# Finding the biaxial strain in the (001) plane that gives Mg2Si (antifluorite) a chosen mean nearest-neighbour distance

At which biaxial strain in the (001) plane does the mean nearest-neighbour distance of Mg2Si (antifluorite) reach 2.701 Å, to within 0.002 Å? Calculations with LDA in SIESTA are used to find out. Only the settings -2.4, -1.6, -0.8 and 0 % are available for calculation.

A first calculation at -2.4 % yields 2.690 Å.

The current value is too low. It is known that stretching a crystal usually moves its atoms apart, so the appropriate next step is -1.6 %, for which the value is 2.701 Å. The value lies inside the tolerance, so the search finishes with two runs.